The question here is which of 12 crystals with the wurtzite structure reaches a minimum direct gap of 5.85 eV, give or take 0.20 eV. We calculated the minimum direct gap one candidate at a time, using PBE0@PBE in GPAW 26.7.0. We did not relax the structures in this step. They had already been relaxed with PBEsol.

To guide the search, the table shows the known mean atomic mass of each candidate.

| candidate | mean atomic mass (u) |
|---|---|
| LiBr | 43.4 |
| CdTe | 120.0 |
| GaP | 50.3 |
| CdSe | 95.7 |
| MgO | 20.2 |
| CdS | 72.2 |
| MgS | 28.2 |
| ZnO | 40.7 |
| AlN | 20.5 |
| ZnS | 48.7 |
| BN | 12.4 |
| BeS | 20.5 |

Previous results for crystals with the wurtzite structure suggest that the mean atomic mass and the minimum direct gap tend to move in opposite directions: a higher mean atomic mass mostly means a smaller minimum direct gap. We let this guide our choice. We started with ZnO, which gives 3.27 eV. The result is too low. BN, with a mean atomic mass of 12.4 u, is a candidate with a lower mean atomic mass, and it gives 10.70 eV. The linear estimate from the last two results is a mean atomic mass of about 30.9 u. We chose MgS, the nearest of those left at 28.2 u, and got 5.19 eV. That falls short of the target. Moving to a lower mean atomic mass, we tried MgO at 20.2 u, which gives 5.79 eV. This matches 5.85 eV within the tolerance, so the search is over.